Searching crystals of four elements for a chosen maximum zone-centre phonon frequency without LO shift

Which of 13 crystals of four elements has a maximum zone-centre phonon frequency without LO shift of 750.41 cm⁻¹, within 20.00 cm⁻¹? To find out, we calculate the maximum zone-centre phonon frequency without LO shift with PBE in the unnamed code, one candidate at a time. The table below gives the mean atomic mass, which is known for all candidates:

| candidate | structure | mean atomic mass (u) |
|---|---|---|
| Si4GeSnN8 | Pm | 30 |
| GaSbTeS2 | Imm2 | 77 |
| RbKCu2O3 | R-3m | 43 |
| Zn4AlInO7 | P6_3/mmc | 40 |
| Zn5TeSe3S | Imm2 | 72 |
| SrZrAg2Te4 | Cmm2 | 113 |
| V2MnCoAs2 | R3m | 61 |
| YAl3Ga2N6 | P3m1 | 33 |
| GaIn2Sb2P | P3m1 | 96 |
| MnAlCoSi | F-43m | 42 |
| Li2CdSiS4 | I-4 | 35 |
| La2AlFeO6 | R-3 | 46 |
| Sr2NbBiO6 | Amm2 | 57 |

Past results for crystals of four elements point the way, since a higher mean atomic mass in these crystals has mostly come with a lower maximum zone-centre phonon frequency without LO shift. First up is Li2CdSiS4, and its maximum zone-centre phonon frequency without LO shift is 487.63 cm⁻¹. That is too low, so the next pick has a lower mean atomic mass: Si4GeSnN8, at 30 u. It gives 1038.80 cm⁻¹. A linear estimate from the last two results points to a mean atomic mass near 33 u. Of those still untested, YAl3Ga2N6 is closest at 33 u, and it comes out at 802.88 cm⁻¹. After three runs, the search comes up empty. Going by the results so far and the rule that guided the search, the crystal we want should have a mean atomic mass between 33 u and 35 u, yet none of the remaining candidates falls in that window. The closest result was that of YAl3Ga2N6, at 802.88 cm⁻¹.